The aim is to identify which of 15 crystals that contain scandium has an elastic constant C11 of 206.8 GPa, to within 10.0 GPa. The elastic constant C11 is calculated with PET-OMAD-S in UPET, one candidate at a time. For each candidate, the formation energy has been determined in previous calculations, as summarised in the table below.

```
candidate	structure	formation energy (eV/atom)
ScInN2	P4/mmm	-0.90
ScPd3	Cu3Au type	-0.86
Sc2AlGa2N5	I-4m2	-1.16
YScInN3	P-3m1	-1.24
ScAlN2	R-3m	-1.67
ScCdGe	P6_3mc	-0.38
Sc2AlGa	P4/mmm	-0.55
ScInN2	P-4m2	-0.86
Lu2ScZn9	P-3m1	-0.20
ScH2Cl	P6/mmm	-1.04
ScAl3	Cu3Au type	-0.47
ScAlBi2	R-3m	-0.17
La2ScGa9	P-3m1	-0.48
Sc3PbB	Pm-3m	-0.55
ScNbB4	P6/mmm	-0.92
```

Among crystals that contain scandium, a higher formation energy has generally been found to accompany a lower elastic constant C11 in earlier results. The selection of candidates is guided accordingly.

The first candidate is ScAlBi2, with an elastic constant C11 of 79.9 GPa. This value is too low, so a crystal with a lower formation energy is considered next: Sc2AlGa, whose formation energy is -0.55 eV/atom. It gives 164.2 GPa. The result is below the target, which points to a crystal with a lower formation energy. For ScPd3, with a formation energy of -0.86 eV/atom, the value obtained is 200.9 GPa. The deviation from the target lies within the tolerance. This crystal is accordingly the one sought, found after three runs.